The aim is to find the biaxial strain in the (001) plane at which the strain normal to the plane of GaInAs2 (P-4m2) reaches −1.4 %, within 0.1 %, using PBE calculations in VASP. At present, the calculations can be carried out at -1.5, -0.75, +0.75 and +1.5 % only.

Starting at −0.75 %, the calculation gives 0.7 %.
Our value at this stage is too high, and a crystal that is stretched in a plane usually gets thinner across it. The next setting is therefore +1.5 %, with a result of −1.4 %.
With this result inside the tolerance, no further runs are needed.